# A target minimum direct gap among crystals that contain indium

I wanted to find which of 8 crystals that contain indium has a minimum direct gap of 0.46 eV, within 0.05 eV, calculating the minimum direct gap for one candidate at a time with PBEsol+D3(BJ) in Quantum ESPRESSO 7.5. The geometries come from a prior relaxation with r2SCAN.

For every candidate, the mean atomic mass was known beforehand. It is listed below.

| candidate | mean atomic mass (u) |
|---|---|
| Ga3InAs2P2 (Cm) | 67.0 |
| Ga3InP4 (P3m1) | 56.0 |
| Al2GaInN4 (Pm) | 36.8 |
| Ga3InN4 (P3m1) | 47.5 |
| InF3 (R-3c) | 43.0 |
| Al2InSbAs2 (Imm2) | 73.4 |
| AlIn2AsP2 (P3m1) | 65.6 |
| In4CO4 (Cmc2_1) | 59.5 |

I guide the choice by a trend seen in earlier results for crystals that contain indium: those with a higher mean atomic mass mostly have a smaller minimum direct gap.

I began with InF3, whose minimum direct gap I calculated as 4.17 eV. The result is above the target. Next came Al2InSbAs2, with a higher mean atomic mass of 73.4 u, which gave 0.38 eV. Linear estimate: mean atomic mass of about 72.8 u. Nearest remaining candidate: Ga3InAs2P2, 67.0 u. Result: 0.61 eV. I stopped after three runs without finding the crystal. Given the search rule and my results, its mean atomic mass should lie between 67.0 u and 73.4 u, and every untried candidate falls outside that range. The best I reached was 0.38 eV for Al2InSbAs2.